Among 11 point defects in crystals that contain palladium, we look for a change in volume per atom of -0.326 %, allowing a tolerance of 0.080 %. The change in volume per atom is computed with HISS in the unnamed code, one candidate at a time.

The distance to the site's neighbours of each candidate is known from earlier calculations and is listed in the following table.

\begin{tabular}{lrrr}
\hline
candidate & crystal structure & defect & mean distance to neighbours (Å) \\
\hline
AgPd2Sn & P4/mmm & Au-doped, cell of 32 atoms & 2.86 \\
Au2PdSn3 & R-3c & 16.7\% Ga & 2.69 \\
PdPt2 & I4/mmm & Ga-doped, cell of 27 atoms & 2.73 \\
Ti2PdPt9 & P4/mmm & Cu-doped, cell of 24 atoms & 2.70 \\
Pd & fcc & 12.5\% Re & 2.76 \\
In7Pd3 & Im-3m & Au-doped, cell of 40 atoms & 2.86 \\
AlPd & P2\_13 & Pt-doped, cell of 32 atoms & 2.78 \\
CuPd2Sn & P4/mmm & 25\% Pb & 2.84 \\
PdTe2 & CdI2 type & Ni-doped, cell of 27 atoms & 2.58 \\
Ti3Pd5 & P4/mmm & Hf-doped, cell of 32 atoms & 2.95 \\
BaZnPdSb2 & P4/nmm & Bi-doped, cell of 30 atoms & 2.84 \\
\hline
\end{tabular}

Earlier results for point defects in crystals that contain palladium show that those with a larger distance to the site's neighbours mostly have a larger change in volume per atom. This tendency guides the choice among the candidates.

For Pt-doped AlPd, the first candidate, the change in volume per atom comes out as -0.031 %. This is too high, so a crystal with a smaller distance to the site's neighbours comes next: Pd with 12.5% Re, whose distance to the site's neighbours is 2.76 Å. It gives -0.236 %. The result lies above the target. Moving to a smaller distance to the site's neighbours, we calculate Cu-doped Ti2PdPt9 (distance to the site's neighbours 2.70 Å) and find -0.672 %. A linear estimate from the last two results places the target near a distance to the site's neighbours of 2.75 Å. The closest remaining candidate is Ga-doped PdPt2 (2.73 Å), which yields -0.327 %. This crystal matches the target of -0.326 % within the tolerance and is the one that was looked for.